# Search among crystals of two elements for a target maximum zone-centre phonon frequency without LO shift

The question is which of 12 crystals of two elements has a maximum zone-centre phonon frequency without LO shift equal to 231 cm⁻¹ to within 10 cm⁻¹. Candidates are calculated one after another with SOGGA, using VASP.

Table: mean nearest-neighbour distance of each candidate, taken from earlier calculations.

```
candidate     structure  mean nearest-neighbour distance (Å)
PdSn          NiAs type                               2.7136
V3W               Fm-3m                               2.6019
TaNb3             Fm-3m                               2.8285
Nb3W              Fm-3m                               2.7944
Cd2Pt      antifluorite                               2.7348
CoSn          NiAs type                               2.5546
Cu2O              Pn-3m                               1.8269
YN            rock salt                               2.4225
CoNi3        Cu3Au type                               2.4416
Ta3W              Fm-3m                               2.8051
ZnSe        zinc blende                               2.4325
NbN             WC type                               2.2099
```

Among crystals of two elements, a larger mean nearest-neighbour distance has mostly gone with a lower maximum zone-centre phonon frequency without LO shift in earlier results. The next candidate is chosen on this basis. The first candidate is Ta3W. Its maximum zone-centre phonon frequency without LO shift is 187 cm⁻¹. Below target. Selecting a smaller mean nearest-neighbour distance: PdSn, mean nearest-neighbour distance 2.7136 Å, result 229 cm⁻¹. This crystal meets the criterion, which concludes the search.